Search over 11 crystals of two elements for a minimum direct gap of 5.04 eV, within 0.20 eV. Method: PW91. Program: Quantum ESPRESSO. One candidate per run. The calculations use structures relaxed beforehand with PBEsol.

Candidates and their known mean atomic mass:

```
candidate         mean atomic mass (u)
AlN (wurtzite)                    20.5
InF3 (R-3c)                       43.0
SnC (P6_3mc)                      65.4
AlAs (wurtzite)                   51.0
TlBr (rock salt)                 142.1
TiO2 (P4_2/nmc)                   26.6
PbS (rock salt)                  119.6
AlF3 (R-3c)                       21.0
SrS (rock salt)                   59.8
GaF3 (R-3c)                       31.7
WS3 (P4/ncc)                      70.0
```

For crystals of two elements, earlier results indicate that the minimum direct gap is mostly smaller where the mean atomic mass is higher. The search uses this to decide which candidate to try. Run 1 is SrS. Its minimum direct gap comes out as 2.90 eV. Too low. Next is a crystal with a lower mean atomic mass, AlF3 at 21.0 u. Result: 8.02 eV. A straight line through the last two results puts the target at a mean atomic mass of about 43.6 u. Of the candidates left, InF3 comes nearest, with 43.0 u. It gives 4.29 eV. The last two results, joined by a straight line, point to a mean atomic mass of about 38.6 u. GaF3, at 31.7 u, is the closest left. It gives 5.12 eV. GaF3 meets the target with 5.12 eV. The search took four runs.